# Pressure required for a target mean nearest-neighbour distance in ZnSnO2 (P4mm)

For ZnSnO2 (P4mm), runs with rev-vdW-DF2 in VASP were used to locate the pressure that gives a mean nearest-neighbour distance of 2.0676 Å ± 0.0007 Å. The search is restricted to the computed settings, namely 0, 1.5, 3 and 6 GPa.

The first run, at 0 GPa, gives 2.0725 Å.

As pressure usually brings the atoms closer together, and the value obtained so far was too high, the search continued with 3 GPa. The result was 2.0642 Å.

A straight line through the last two runs reaches the target at about 1.8 GPa. The nearest available setting is 1.5 GPa, which gives 2.0679 Å.

This is within the tolerance, and the search ends here.